Target: a density of 20.8 g/cm³, within 0.3 g/cm³. Candidates: 12 crystals that contain tantalum. Method: PW91 in SIESTA, one candidate per run. The table lists the known mean atomic mass of each candidate.

| candidate | structure | mean atomic mass (u) |
|---|---|---|
| K2TaNbO6 | R3m | 44.8 |
| TaNbV2O10 | Amm2 | 38.3 |
| TaAg3 | Cu3Au type | 126.1 |
| TaSnS4 | Cmmm | 71.3 |
| Cs4TaBiH12 | P-3m1 | 51.9 |
| TaVN2 | Imm2 | 65.0 |
| YTaO4 | P2/c | 55.6 |
| TaIr3 | Cu3Au type | 189.4 |
| Hf2TaNbV8 | R3m | 86.5 |
| TaVO5 | I4mm | 44.6 |
| Y2TaSbO8 | P2 | 50.7 |
| TaInO4 | P2/c | 60.0 |

Among crystals that contain tantalum, earlier results link a higher mean atomic mass to a higher density in most cases. The search uses this. The search starts with TaInO4, which gives 7.9 g/cm³. Since the result lies below the target, TaIr3 comes next, with a higher mean atomic mass of 189.4 u. Its value is 20.8 g/cm³. This crystal fits the target, and no further candidates are needed.